The task: find the pressure at which the lattice parameter a of HfV (WC type) comes to 2.981 Å, within 0.010 Å. The runs use PBEsol in GPAW 26.7.0. Only a limited set of settings is available. It consists of 0, 5, 10 and 20 GPa.

At 20 GPa, the first run gives 2.824 Å. Here the result is too low. It is known that pressure usually shortens the lattice parameters. Following this, we try 10 GPa. It yields 2.939 Å. Draw a straight line through the last two results. It hits the target at about 6.3 GPa. We run the nearest setting, 5 GPa, and get 2.982 Å. It meets the tolerance. In total the search took three runs.

Below, the same runs are shown as a table, from first to last.

```
pressure (GPa)  a (Å)
20              2.824
10              2.939
5               2.982
```